From a set of 14 crystals of space group I4/mmm, a crystal with a volume per atom of 11.7 Å³, within 1.0 Å³, is to be found. For this, r2SCAN calculations in GPAW are carried out on one candidate after another.

The candidates are listed below together with their mean atomic mass, which is known in advance.

| candidate | mean atomic mass (u) |
|---|---|
| Cs3I2Br | 122.1 |
| BaRu2As2 | 97.9 |
| TaGe2 | 108.7 |
| Sc2InN3 | 41.1 |
| LaNi2Ge2 | 80.3 |
| Cr2In | 72.9 |
| P2SeO2 | 34.6 |
| Cs2SnPbBr2Cl4 | 89.3 |
| As2SeO2 | 52.2 |
| YRh2Si2 | 70.2 |
| In3Sn | 115.8 |
| WSi2 | 80.0 |
| Sb2SeO2 | 70.9 |
| HfAu2 | 190.8 |

Among crystals of space group I4/mmm, earlier results indicate that a higher mean atomic mass mostly goes with a larger volume per atom. The search uses this as a guide. For In3Sn, the first candidate, the result is 26.4 Å³. The result lies above the target. Moving to a lower mean atomic mass, the next candidate is Sb2SeO2 (70.9 u), which gives 16.9 Å³. The straight line defined by the two most recent results reaches the target at a mean atomic mass near 46.3 u. Accordingly, Sc2InN3 is calculated next, its mean atomic mass of 41.1 u being the closest among those left. The result is 11.8 Å³. With this result inside the tolerance, the search identifies this crystal as the one sought.